The task is to find the share of Mg replaced by Zn at which Mg2TeS (P3m1) has a density of 4.41 g/cm³, to within 0.10 g/cm³. The calculations use PET-OMAD-S in UPET 0.3.1. The runs were limited to 0, 33.3, 66.7, 83.3 and 100 %, and any answer has to be chosen from among these settings.

A first calculation at 0 % yields 3.14 g/cm³.

Run one used an extreme setting and fell short of the target. With only one direction left to try, 66.7 % came next and gave 4.41 g/cm³.

That result is close enough to the target of 4.41 g/cm³, and no further runs are needed.